This entry searches for the biaxial strain in the (001) plane at which the mean nearest-neighbour distance of C (diamond) is 1.5205 Å, allowing 0.0010 Å. PBEsol calculations in ABINIT supply the values. For reference, the settings that can be run are -3, -2, -1 and 0 %. Values in between cannot be computed directly.

Starting at 0 %, the calculation gives 1.5384 Å.

So far the result is too high. It is known that stretching a crystal usually moves its atoms apart. That points to -1 % as the next setting, and it gives 1.5296 Å.

From the last two runs, a linear estimate gives -2.0 %. The closest setting available is -2 %, and it gives 1.5208 Å.

With 1.5208 Å at -2 %, the target of 1.5205 Å is met. The search used three runs.